Searching over the strain along [001] under uniaxial stress to reach a target volume per atom for In2Co (Fddd)

We searched for the strain along [001] under uniaxial stress at which In2Co (Fddd) had a volume per atom of 17.539 Å³, allowing a deviation of 0.010 Å³. All runs used HISS in the unnamed code. We could only run calculations at -1.5, -0.75, 0, +0.75 and +1.5 %, so we limited the search to these settings.

We began with a run at 0 %, which gave 17.575 Å³. At this point the value was too high. We knew that stretching a crystal usually gives it more volume, so we chose -1.5 % as the next setting, on the side that this pointed to. It gave 17.428 Å³. With the target between the results at -1.5 % and 0 %, we chose -0.75 % as the next setting. It gave 17.502 Å³. No available setting gave a value within the tolerance. The target of 17.539 Å³ was between the results for -0.75 % and 0 %, and since these two were neighbours, there was nothing left to test between them. We recorded 0 % as the closest, with 17.575 Å³, and noted that a straight line between the two results crossed the target at about -0.37 %.